The task: find, among 12 crystals of three elements, a crystal whose Debye temperature is 341 K, within 10 K. Each candidate gets its own PBEsol calculation in VASP 6.6.1. Previous calculations supply the mean nearest-neighbour distance for all candidates, which the table shows.

\begin{tabular}{lrr}
\hline
candidate & structure & mean nearest-neighbour distance (Å) \\
\hline
LaAl3C3 & P6\_3/mmc & 2.13 \\
HfZn2Ge & P4/mmm & 2.76 \\
Ca4Te3Se & Pm-3m & 3.10 \\
Zr2HfN3 & I4/mmm & 2.24 \\
NaO3F & P2\_13 & 1.78 \\
MnFeNi & P3m1 & 2.37 \\
Cs3NaF4 & Pm-3m & 2.90 \\
NaNbO3 & R-3 & 1.99 \\
CaRu2P2 & I4/mmm & 2.48 \\
TiWC & P3m1 & 2.10 \\
KNaCl2 & P4/mmm & 2.99 \\
ZrPdGe & half-Heusler & 2.64 \\
\hline
\end{tabular}

Among crystals of three elements, a larger mean nearest-neighbour distance mostly goes with a lower Debye temperature, according to earlier results. This guides our next pick. We begin the search with Ca4Te3Se and obtain 266 K. Too low. A smaller mean nearest-neighbour distance should help, so we try Cs3NaF4 (2.90 Å) and get 194 K. Against the rule of thumb, Cs3NaF4 leaves us further from the target, which shows the limits of the mean nearest-neighbour distance as a guide. We need a higher value, so we choose CaRu2P2, with a smaller mean nearest-neighbour distance of 2.48 Å. Its result is 494 K. We fit a straight line to the last two results and read off a mean nearest-neighbour distance of about 2.69 Å. Next is ZrPdGe, whose mean nearest-neighbour distance of 2.64 Å is closest. It gives 342 K. The result lies within the tolerance of the target, which makes this the crystal we seek.